Using PET-OMat-S in UPET, we work through 11 crystals of space group P1, one at a time, in search of a volume per atom of 13.1 Å³ within 0.7 Å³. The table below lists the known mean atomic mass of every candidate.

```
candidate,mean atomic mass (u)
Co2Ni2SiGe3,60
Si4Ge6SnPb,73
Ga4Sb2AsP,79
AlIn4SbAs4,91
ZrZn4Si2GeN8,37
AlGa2In3As6,80
NaAgBi2P4Se12,81
Al2GaInSb4,91
Pt8SeS7,117
GeSnTeSe,99
HfZn4Si2GeN8,43
```

For crystals of space group P1, earlier results link a higher mean atomic mass to a mostly larger volume per atom, and the search relies on this link.

We calculate NaAgBi2P4Se12 first and obtain 28.2 Å³.

This is too high, so we turn to a crystal with a lower mean atomic mass: HfZn4Si2GeN8, with 43 u, which gives 11.6 Å³.

We continue with Co2Ni2SiGe3, whose mean atomic mass is higher at 60 u, because the last result is too low. This yields 13.1 Å³.

The result matches the target within the tolerance, which identifies this crystal as the one sought.